# Searching crystals that contain gold for a target density of states near the Fermi level

Target: density of states near the Fermi level of 0.595 states/eV per atom ± 0.010 states/eV per atom among 11 crystals that contain gold. Candidates are calculated one by one with revTPSS in VASP 6.6.1. The crystal structures had been relaxed with PBEsol before these calculations. Each candidate's mean atomic mass is known in advance, as follows:

| candidate | structure | mean atomic mass (u) |
|---|---|---|
| Ti6AuIr | Pm-3 | 84.55 |
| Cu3Au3Sn2 | P-6m2 | 127.37 |
| Cu3AuSn4 | C2/m | 107.81 |
| Co3AuSn4 | C2/m | 106.08 |
| AlAgAu4 | P-6m2 | 153.79 |
| AgAu4Sn | P-6m2 | 169.08 |
| InCuAu2 | Pmmm | 143.08 |
| AgAu4Pd | P-6m2 | 167.03 |
| InAgAu4 | P-6m2 | 168.43 |
| Ag3Au3Sn2 | P-6m2 | 143.99 |
| In2Au3Sb5 | R3m | 142.94 |

Among crystals that contain gold, a higher mean atomic mass has mostly gone with a lower density of states near the Fermi level in earlier results. The search uses this to pick candidates. The first candidate is Ag3Au3Sn2. Its density of states near the Fermi level comes out as 0.258 states/eV per atom. To bring the value up, Cu3AuSn4 is chosen for its lower mean atomic mass (107.81 u). Result: 0.314 states/eV per atom. The result is too low. Moving to a lower mean atomic mass, Ti6AuIr at 84.55 u gives 1.203 states/eV per atom. Linear estimate: target near mean atomic mass 100.46 u. Co3AuSn4, at 106.08 u, is closest among those left and gives 0.591 states/eV per atom. This crystal matches the target within the tolerance, which ends the search after four runs.